Calculations with SevenNet-0 in SevenNet are used to find the biaxial strain in the (0001) plane at which the mean nearest-neighbour distance of NaInO2 (R-3m) equals 2.302 Å to within 0.001 Å. No settings other than 0, +0.8, +1.6 and +2.4 % can be run.

The first run, at +2.4 %, gives 2.318 Å. Status: the value is too high. It is known that stretching a crystal usually moves its atoms apart. Setting +0.8 % lies on the side this indicates, and its result is 2.302 Å. The search ends here, since the result is close enough to the target. Total: two runs.